### Searching crystals that contain sulfur for a given minimum direct gap

I look for a minimum direct gap of 1.07 eV, within 0.05 eV, among 13 crystals that contain sulfur. The calculations are done with LDA in VASP, one crystal at a time. Before these calculations, the structures had been relaxed with another method, namely r2SCAN+rVV10.

The following table gives the mean atomic mass of the candidates, which is known beforehand.

```json
[
  {"candidate": "Pb3SO6", "structure": "Cmcm", "mean atomic mass (u)": 75.0},
  {"candidate": "ScGe2SbS5", "structure": "P3m1", "mean atomic mass (u)": 52.5},
  {"candidate": "Pb2SeS", "structure": "P4/nmm", "mean atomic mass (u)": 131.4},
  {"candidate": "WMo3S8", "structure": "Pmm2", "mean atomic mass (u)": 60.7},
  {"candidate": "WMoTeS3", "structure": "P2_1/m", "mean atomic mass (u)": 83.9},
  {"candidate": "ZnS", "structure": "Cmcm", "mean atomic mass (u)": 48.7},
  {"candidate": "Mo4Te5S3", "structure": "Cm", "mean atomic mass (u)": 93.2},
  {"candidate": "PtSn2Se3S3", "structure": "Cm", "mean atomic mass (u)": 85.1},
  {"candidate": "Sn2SeS", "structure": "Pmn2_1", "mean atomic mass (u)": 87.1},
  {"candidate": "PtSnSe2S2", "structure": "C2/m", "mean atomic mass (u)": 89.3},
  {"candidate": "WMo3Te5S3", "structure": "Cm", "mean atomic mass (u)": 100.5},
  {"candidate": "H2C9S2I2N2", "structure": "P-1", "mean atomic mass (u)": 26.8},
  {"candidate": "Ge2SeS", "structure": "Pmn2_1", "mean atomic mass (u)": 64.1}
]
```

Earlier results for crystals that contain sulfur show that those with a higher mean atomic mass mostly have a smaller minimum direct gap. I use this to guide my choice.

To begin, I calculate Sn2SeS and obtain a minimum direct gap of 0.87 eV. The result is too low. The next candidate should have a lower mean atomic mass, so I take Pb3SO6, with 75.0 u, and obtain 2.66 eV. Drawing a straight line through the two latest points, I expect the target at a mean atomic mass of about 85.7 u. I take PtSn2Se3S3, at 85.1 u, the nearest one left, and obtain 1.09 eV. That meets the target 1.07 eV within the tolerance, so the search ends with this crystal.